**Matching a wanted bulk modulus with one of the crystals that contain chlorine**

To find which of 8 crystals that contain chlorine has a bulk modulus of 30 GPa, within 1 GPa, we run r2SCAN+rVV10 calculations in VASP on one candidate at a time. Here is the mean nearest-neighbour distance of each candidate, as found in earlier calculations.

\begin{tabular}{lrr}
\hline
candidate & structure & mean nearest-neighbour distance (Å) \\
\hline
KCdCl3 & cubic perovskite & 2.7954 \\
CoCl2 & R-3m & 2.4257 \\
RbCdCl3 & cubic perovskite & 2.8060 \\
BeCl2 & Ibam & 2.0282 \\
CsCdCl3 & cubic perovskite & 2.8277 \\
BeBrCl & Ima2 & 2.0822 \\
CoCl2 & CdI2 type & 2.4258 \\
LiCl & rock salt & 2.5374 \\
\hline
\end{tabular}

Earlier results show a rule for crystals that contain chlorine: if the mean nearest-neighbour distance is larger, the bulk modulus is mostly higher too. The choice follows this rule.

Candidate one is BeCl2, and its bulk modulus is 14 GPa. Too low. We pick a crystal with a larger mean nearest-neighbour distance, LiCl (2.5374 Å), and get 37 GPa. A linear estimate from the last two results points to a mean nearest-neighbour distance near 2.3824 Å. The closest remaining candidate is CoCl2 (R-3m), at 2.4257 Å, which gives 30 GPa. This crystal meets the target within the tolerance, and the search ends after three runs.